Calculations with PBE+D3 in CP2K are used to find the biaxial strain in the (0001) plane at which AlBAsN (P-6m2) has a volume per atom of 15.975 Å³, to within 0.020 Å³. At settings other than -0.5, 0, +0.5 and +1 %, no runs could be done.

Starting at 0 % gives a value of 15.700 Å³.

Up to this point the value was too low. It is known that stretching a crystal usually gives it more volume, so the search moved to +1 % and obtained 15.967 Å³.

The result lies close enough to 15.975 Å³ to count as a match, and the search stopped here.